The task is to find a crystal among 10 single layers that contain selenium whose electron affinity is 4.591 eV. A deviation of 0.060 eV is allowed. We calculate one candidate after another with LAK in VASP 6.6.1. Structure relaxation was done separately, with PBE.

We start from known values. The table shows the band gap of each candidate, taken from earlier calculations.

| candidate | band gap (eV) |
|---|---|
| GaSe | 2.612 |
| Ge2SeS | 1.694 |
| Sn2Se3S | 1.298 |
| Hf4Te3Se2S3 | 0.316 |
| Sb2Se3 | 1.141 |
| BiSbTeSe2 | 1.155 |
| BiSb3Se6 | 1.027 |
| AlSe | 2.654 |
| InSbSe3 | 0.446 |
| InSe | 2.067 |

Earlier data on single layers that contain selenium help here. In these, the electron affinity is mostly smaller where the band gap is larger. This tells us which candidate to try.

InSbSe3 is calculated first. Its electron affinity is 5.024 eV.

The result is above the target. The next candidate should have a larger band gap. We take BiSb3Se6, whose band gap is 1.027 eV. It gives 4.688 eV.

By a straight line through the last two results, we need a band gap of about 1.195 eV. BiSbTeSe2 has 1.155 eV, the nearest value left. Its result is 4.603 eV.

This crystal meets the tolerance. The search ends after three runs.